Selecting from crystals that contain osmium by density of states near the Fermi level

The target is a density of states near the Fermi level of 0.546 states/eV per atom, within 0.010 states/eV per atom. The candidates are 11 crystals that contain osmium. Each run uses PBEsol in CP2K 2026.2 on one candidate. The candidates and their known mean atomic mass are listed below.

\begin{tabular}{lrr}
\hline
candidate & structure & mean atomic mass (u) \\
\hline
Na2VOsO6 & R-3 & 38 \\
K2OsBr6 & Fm-3m & 83 \\
Sr2MgOsO6 & Fm-3m & 49 \\
Os3Si & Fm-3m & 150 \\
LuYAgOs & F-43m & 140 \\
OsRe2B2 & P4/mbm & 117 \\
Nb3Os & Pm-3n & 117 \\
Na2NbOsO6 & R-3 & 43 \\
Na2TaOsO6 & R-3 & 51 \\
Tl2OsBr6 & Fm-3m & 120 \\
Rb2OsBr6 & Fm-3m & 93 \\
\hline
\end{tabular}

Within crystals that contain osmium, the density of states near the Fermi level is mostly higher where the mean atomic mass is higher. This rule from earlier results directs the search.

1. The first run is for Nb3Os. It gives 0.645 states/eV per atom.
2. Too high a value calls for a lower mean atomic mass. The next candidate is Rb2OsBr6, at 93 u. The result is 0.540 states/eV per atom.

This value is close enough to the target. No further crystal is checked.